Tuning the density of Al3InAs4 (Cm) by strain along [001] under uniaxial stress

Exercise: at which strain along [001] under uniaxial stress does the density of Al3InAs4 (Cm) reach 4.266 g/cm³, within 0.004 g/cm³? Calculations with PBEsol in VASP answer this. Only the settings -2, -1, 0, +1 and +2 % can be used for runs.

A first run at +2 % yields 4.224 g/cm³. Because stretching a crystal usually lowers its density, a result that is too low calls for +1 % next. It gives 4.244 g/cm³. A straight line through the last two runs reaches the target at about -0.1 %. The nearest available setting is 0 %, which gives 4.264 g/cm³. The result meets the target 4.266 g/cm³ within the tolerance, so no further run is needed.